# How the pressure is chosen to give Rb2SrSnIBr5 (Pmmm) a wanted minimum direct gap

For Rb2SrSnIBr5 (Pmmm), a minimum direct gap of 1.04 eV is wanted, with a tolerance of 0.02 eV. The pressure is changed from run to run, and the minimum direct gap is calculated each time with PBEsol in VASP. The choice of settings is limited, since a run can be set up only at 0, 0.5, 1 and 2 GPa.

A value of 1.14 eV is found in the first run, which is made at 0 GPa. The first run was made at an end of the range, and the value obtained was too high. Only the settings on one side therefore remain, so 1 GPa is tried next. It gives 0.97 eV. From the last two runs, a straight line gives about 0.59 GPa for the target. The closest available setting, 0.5 GPa, is chosen, and 1.05 eV is found. The result is close enough to the target, 1.04 eV, and no further runs are needed. In total, three runs were made.